## The share of Si replaced by Pb that gives Si3N4 (P6_3/m) a chosen lattice parameter c

At what share of Si replaced by Pb does the lattice parameter c of Si3N4 (P6_3/m) come to 2.9964 Å, within a tolerance of 0.0040 Å? Calculations with PBEsol in the unnamed plane-wave code are used to find out. For this question the available runs cover 0, 4.17, 8.33 and 16.67 % only.

At 4.17 %, the starting point, the calculation yields 2.9381 Å. The value is too low so far, and with a single data point the direction is not yet known. The second run, at 16.67 %, comes out at 2.9981 Å. The value is close enough to the target of 2.9964 Å, which ends the search after two runs. By interpolation, a setting of about 16.32 % would give exactly 2.9964 Å.